Finding the strain along [001] under uniaxial stress at which Ir (fcc) reaches a target Fermi velocity

For Ir (fcc), the question was which strain along [001] under uniaxial stress would bring the Fermi velocity to 7.94 ×10⁵ m/s, within 0.02 ×10⁵ m/s. Runs with PBEsol in VASP were made to settle it. The available settings were 0, +1.2, +2.4 and +3.6 %, and no calculations were made between or beyond them.

The first run, at 0 %, gave 8.02 ×10⁵ m/s. With the first run at the end of the available range and its result too high, every remaining candidate lay on one side. We took +1.2 % next and obtained 7.94 ×10⁵ m/s. With the result inside the tolerance around the target of 7.94 ×10⁵ m/s, the search finished after two runs.